Which of 14 crystals of space group C2/m has a density of 5.063 g/cm³, within 0.600 g/cm³? We calculated the density for one candidate at a time with PBEsol in the unnamed code.

The table lists the known mean atomic mass of every candidate.

| candidate | mean atomic mass (u) |
|---|---|
| Mg9Bi2Sb4 | 74.92 |
| WP2 | 81.93 |
| W | 183.84 |
| VO2 | 27.65 |
| Ag | 107.87 |
| Au | 196.97 |
| AgRhS2O8 | 33.57 |
| Sb2Se3 | 96.09 |
| Sn | 118.71 |
| TiO2 | 26.62 |
| NaAuO2 | 62.99 |
| Al2O5 | 19.14 |
| CaC2 | 21.37 |
| SiC | 20.05 |

Going by earlier results for crystals of space group C2/m, candidates with a higher mean atomic mass should mostly have a higher density, so the choice is made on that basis.

First up is Sn: its density comes out at 7.509 g/cm³.

That is too high, so next is a crystal with a lower mean atomic mass: Sb2Se3, at 96.09 u. It gives 5.783 g/cm³.

A straight line through the last two results puts the target at a mean atomic mass of about 86.65 u. Of those left, WP2 comes nearest (81.93 u), and it gives 9.435 g/cm³.

With WP2 the result drifted away from the target, against expectation from the mean atomic mass. So the mean atomic mass is not all that counts, and we went on. Since the value is above the target, we turn to AgRhS2O8, with a lower mean atomic mass of 33.57 u. It returns 4.482 g/cm³.

This is the crystal sought, so the search ends here.